Density across crystals that contain arsenic: search for a target value

This search looks through 14 crystals that contain arsenic for a density of 5.203 g/cm³, within 0.200 g/cm³. I ran LDA calculations in CP2K for one candidate after another. I list the candidates with their mean atomic mass, which was available before the search.

\begin{tabular}{lrr}
\hline
candidate & structure & mean atomic mass (u) \\
\hline
Al4AsP3 & Pmm2 & 34 \\
AlIn4AsP4 & Imm2 & 69 \\
GaInAs2 & Aem2 & 84 \\
CdGeAs2 & Aem2 & 84 \\
MgAs2O6 & C2/m & 30 \\
In4B2As3P3 & Cm & 67 \\
GaAlAs2 & R-3m & 62 \\
Al4As3P & Pmm2 & 45 \\
Ga2In4AsP5 & Cm & 69 \\
Ga2AsN & P3m1 & 57 \\
TiAsCl & P3m1 & 53 \\
Hg2AsI & R3m & 151 \\
Zn5CdAs4 & P-42m & 74 \\
Zr5Sb3As & P6\_3/mcm & 100 \\
\hline
\end{tabular}

Earlier results for crystals that contain arsenic link the two properties: a higher mean atomic mass mostly means a higher density. I pick the candidate accordingly.

Starting candidate: TiAsCl, result 4.491 g/cm³. Since the value falls short of the target, I took In4B2As3P3, whose mean atomic mass is higher at 67 u. The result was 5.334 g/cm³. This is the crystal the search was meant to find, and no further candidates need checking.